Which of the crystals that contain mercury has the wanted mean nearest-neighbour distance

Goal: a mean nearest-neighbour distance of 2.8859 Å, to within 0.0400 Å. The candidates are 13 crystals that contain mercury. PBEsol calculations in VASP 6.6.1 are run for one at a time. Known beforehand is the mean atomic mass of each candidate:

| candidate | mean atomic mass (u) |
|---|---|
| Cd2Hg2TeSeS2 (Amm2) | 112.09 |
| MgHgPb2As4 (I-4) | 117.37 |
| HgPb3Se4 (R3m) | 142.26 |
| Cd3HgTeSeS2 (Amm2) | 101.06 |
| Zn2Hg4Te3S3 (P3m1) | 117.67 |
| CdHgTeSe (P3m1) | 129.89 |
| ZnHgSe2 (R-3m) | 105.98 |
| AlCu5Hg2 (Fmmm) | 93.24 |
| Hg2TeSe (R-3m) | 151.94 |
| HgPtF6 (R-3m) | 63.71 |
| CdHg2C3N6 (C2/m) | 52.81 |
| Zn2Hg2TeS3 (P3m1) | 94.47 |
| CsHgBr3 (P6_3mc) | 114.64 |

We can use a trend here. Earlier results for crystals that contain mercury show that the mean nearest-neighbour distance is mostly larger where the mean atomic mass is higher. This points to the next candidate.

For Zn2Hg4Te3S3, the first candidate, the calculation gives 2.5682 Å. That is too low. So a crystal with a higher mean atomic mass comes next: CdHgTeSe, whose mean atomic mass is 129.89 u. It gives 2.6983 Å. Linear estimate: mean atomic mass near 147.51 u. Of the remaining crystals, Hg2TeSe is closest (151.94 u). The calculation gives 2.8988 Å. That is close enough to 2.8859 Å. The search ends after three runs.